### Elastic constant C11 as a selection criterion for crystals of space group I-4m2

A crystal is sought among 15 crystals of space group I-4m2 whose elastic constant C11 lies within 10.00 GPa of 167.66 GPa. The candidates are calculated in turn with PET-MAD-S 1.6, run in UPET 0.3.1.

Earlier calculations give the following values of volume per atom for the candidates.

| candidate | volume per atom (Å³) |
|---|---|
| Zn3Cd2SeS4 | 22.3 |
| LiTa2InN4 | 10.6 |
| RbMg2AsS | 30.4 |
| AlCuAu2 | 15.2 |
| Mg5TeSe4 | 27.7 |
| VInSi2O8 | 10.1 |
| AlGa2As3 | 22.9 |
| Sn4Pb | 36.8 |
| Al2GaSb2As | 27.0 |
| Cd4HgSe5 | 29.0 |
| AlGa2P3 | 20.3 |
| AlCuPt2 | 14.1 |
| Cd2HgSeS2 | 26.8 |
| AlGa2N3 | 11.1 |
| AlIn2P3 | 23.9 |

For crystals of space group I-4m2, earlier results suggest that a larger volume per atom usually comes with a lower elastic constant C11, so the choice follows that trend.

The calculation for Cd4HgSe5, the first candidate, gives an elastic constant C11 of 71.71 GPa. A candidate with a smaller volume per atom should bring the value up. The next one is AlIn2P3, whose volume per atom is 23.9 Å³, and it gives 123.85 GPa. A linear estimate places the target near a volume per atom of 19.6 Å³. The next candidate is AlGa2P3 (20.3 Å³), the closest of those remaining, with a result of 152.33 GPa. A straight line through the last two results puts the target at a volume per atom of about 18.4 Å³. Of the remaining candidates, AlCuAu2 comes nearest (15.2 Å³) and gives 160.92 GPa. This crystal is the one sought, and the search ends.